## Looking for the right mean nearest-neighbour distance among crystals that contain silicon

Out of 10 crystals that contain silicon, which one comes to a mean nearest-neighbour distance of 2.22 Å, within 0.03 Å? We check the candidates one after another with MACE-MPA-0 in MACE 0.3.16. What we already know is the mean atomic mass of each crystal:

```
candidate          mean atomic mass (u)
Hf2SiGeO8 (Fmm2)                     49
NiPtSiGe (Pmc2_1)                    89
Co3RuSi8 (C2/m)                      42
TaSi4C5 (Imm2)                       35
Mg2SiO4 (spinel)                     20
Ta5Si3 (P6_3/mcm)                   124
Si2Ge3Sn2C (Pmm2)                    65
HfPtSi (Pnma)                       134
HfSi2N4 (Cc)                         42
ZrCoNi5Si6 (Cmm2)                    47
```

Past results for crystals that contain silicon point the way, since a higher mean atomic mass in these crystals has mostly come with a larger mean nearest-neighbour distance. The first candidate is Ta5Si3, with a mean nearest-neighbour distance of 2.60 Å. That is too high, so the next pick has a lower mean atomic mass: NiPtSiGe, at 89 u. It gives 2.39 Å. A linear estimate from the last two results points to a mean atomic mass near 61 u. Of those still untested, Si2Ge3Sn2C is closest at 65 u, and it comes out at 2.24 Å. That matches the target of 2.22 Å, so this crystal is the one the search was after.